## Selection among crystals that contain platinum by mean nearest-neighbour distance

Candidates are calculated one after another until one has a mean nearest-neighbour distance of 2.573 Å, within 0.010 Å. The pool holds 14 crystals that contain platinum. The method is PBE in GPAW.

The table gives the known mean atomic mass for every candidate.

| candidate | structure | mean atomic mass (u) |
|---|---|---|
| Al3Cu4PtRu4 | Cm | 77.9 |
| Al5NiCuPt2 | P3m1 | 71.9 |
| Zn2GaPt | F-43m | 98.9 |
| AlNiPtAs | Pmn2_1 | 88.9 |
| FeCoPt2 | I-4m2 | 126.2 |
| Pt3Bi2Se2 | I2_13 | 165.9 |
| MnFe3Pt4 | I4/mmm | 125.3 |
| Ti2NiPtSi4 | Pm | 57.7 |
| Pd5PtSi2Ge | Amm2 | 95.1 |
| AlCuPt | half-Heusler | 95.2 |
| TiCoPt2Si4 | Pm | 76.2 |
| NiPtAsI | P3m1 | 113.9 |
| Cu6PtRh | P-6m2 | 84.9 |
| NiPtSn2 | P-3m1 | 122.8 |

This search draws on earlier results for crystals that contain platinum. In those, the mean nearest-neighbour distance was mostly larger when the mean atomic mass was higher. The next candidate is chosen accordingly. The calculation for Al3Cu4PtRu4 comes first. Its mean nearest-neighbour distance is 2.431 Å. The result falls short. Next comes NiPtAsI, with a higher mean atomic mass of 113.9 u. The calculation gives 2.579 Å. This crystal meets the target of 2.573 Å. The search ends here.